To identify which of 15 sheets that contain tin reaches an electron affinity of 1.416 eV within 0.200 eV, the electron affinity is calculated candidate by candidate with r2SCAN+D3(BJ) as implemented in VASP 6.6.1.

Values of the band gap are available from earlier calculations for all candidates and are collected in the table below.

```
candidate	form	band gap (eV)
BaSnF4	single layer	4.577
Pt2Sn3S10	2 layers	1.729
GeSn3Se8	2 layers	0.624
ZrSnS4	single layer	0.658
PtSnS4	2 layers	1.259
FeSn2C6N6	single layer	4.186
Sn3S2O4	single layer	3.390
ZrPtSn2Se8	single layer	0.633
Sn4TeSe4S3	single layer	1.012
TiSn2Se6	single layer	0.303
Hf3SnSe2S6	single layer	0.353
HfSn2Se5S	single layer	0.736
ZrSn3S8	2 layers	1.095
TiSn3SeS7	single layer	0.825
HfSn2S6	2 layers	1.368
```

In earlier results for sheets that contain tin, crystals with a larger band gap were mostly found to have a smaller electron affinity, and this was taken into account in choosing the next candidate. The first candidate is ZrSnS4, for which an electron affinity of 6.246 eV is obtained. This result is too high, so a crystal with a larger band gap is taken next: BaSnF4, with a band gap of 4.577 eV. It gives 1.343 eV. The target of 1.416 eV is reached within the tolerance, and the search was completed after two runs with this crystal.